Which of 15 crystals that contain lead has a mean nearest-neighbour distance of 2.255 Å, within 0.030 Å? The mean nearest-neighbour distance is calculated with rev-vdW-DF2 in VASP, one candidate at a time. Already available for all candidates is the mean atomic mass:

| candidate | mean atomic mass (u) |
|---|---|
| CdPbSe2 (Cm) | 119.39 |
| HfPbO3 (P4mm) | 86.74 |
| PbBi2Te4 (R3m) | 162.22 |
| Ge2PbC (P3m1) | 91.12 |
| NbPb2SbO6 (Pmm2) | 72.51 |
| Ge2Sn3Pb3C4 (P3m1) | 97.59 |
| Hf4Ge3Pb4C5 (P3m1) | 113.79 |
| GePbTeC (R3m) | 104.86 |
| Zn2GePbO4 (P4mm) | 59.32 |
| CdCu2Pb3O6 (P4mm) | 79.76 |
| VPbAsN (P3m1) | 86.77 |
| CuPbTeS (R3m) | 107.60 |
| Pb3As4P2I4 (P3m1) | 114.68 |
| GePb5C4 (P3m1) | 115.67 |
| Si4SnPbC4 (P3m1) | 48.63 |

Among crystals that contain lead, a higher mean atomic mass has mostly gone with a larger mean nearest-neighbour distance in earlier results, and the choice follows this. Calculated first, Ge2Sn3Pb3C4 has a mean nearest-neighbour distance of 2.308 Å. Too high. Next comes Ge2PbC, with a lower mean atomic mass of 91.12 u, giving 2.248 Å. The match to 2.255 Å identifies this crystal as the one sought. Two runs were made in all.